For HfSnTe2S2 (P3m1) I look for the biaxial strain in the (0001) plane at which the strain normal to the plane comes to -0.4 %, within 0.1 %, using PBE+D3(BJ) calculations in VASP 6.6.1. Runs are possible at -1, -0.5, +0.5 and +1 %, and at no other settings.

I begin at +1 %, which gives -0.8 %. Since the value is too low and a crystal that is stretched in a plane usually gets thinner across it, I shift to +0.5 %. The result there is -0.4 %. The result lies within the tolerance of the target, so I am done after two runs.